Finding the biaxial strain in its plane that gives Ga4TeSeS2 (single layer) its wanted mean nearest-neighbour distance

The task: find the biaxial strain in its plane that gives Ga4TeSeS2 (single layer) a mean nearest-neighbour distance of 2.445 Å, within 0.002 Å. We use PET-MAD-S 1.6 in UPET. The available runs use 0, +1, +2 and +4 %, and nothing lies in between.

A first run at 0 % returns 2.435 Å. The current result is too low. Since stretching a crystal usually moves its atoms apart, the next run moves to +2 %, which gives 2.455 Å. A straight line through the last two runs reaches the target at about +1.0 %. The nearest available setting is +1 %, and it gives 2.445 Å. This meets the target of 2.445 Å within the tolerance, after three runs in total.